## Finding a match in effective electron mass among crystals that contain selenium

Here's a search through 12 crystals that contain selenium for an effective electron mass of 0.49 mₑ (tolerance 0.02 mₑ). Each effective electron mass is an LAK calculation in VASP 6.6.1, done one candidate at a time. The atomic positions and cells were relaxed with PBE+D3(BJ) first, and the calculations here were run on those structures. Here is the minimum direct gap for each candidate, taken from earlier calculations:

```
candidate,structure,minimum direct gap (eV)
ZrSn3Se8,P-3m1,0.540
MoTeSe,P6_3mc,1.445
Sn3Se2S4,P3m1,1.758
PtSnSe2S2,P-3m1,1.419
W3MoSe8,P-6m2,1.421
Sn3Se5S,R3,1.305
Hf3SnSe5S3,P3m1,1.534
In4TeSeS2,P3m1,0.873
WSe2,P6_3/mmc,1.754
Sc2SeS2,P-3m1,1.894
Ga2In2Se3S,R3m,1.121
Hf3PtSe5S3,P3m1,1.331
```

For crystals that contain selenium, earlier results suggest that those with a larger minimum direct gap mostly have a larger effective electron mass too. That helps narrow down which candidate to try.

The first calculation is for Hf3SnSe5S3. It gives 0.55 mₑ. Too high. Moving to a smaller minimum direct gap, the next candidate is MoTeSe (1.445 eV), which gives 0.49 mₑ. MoTeSe meets the target with 0.49 mₑ, against 0.49 mₑ, after two runs.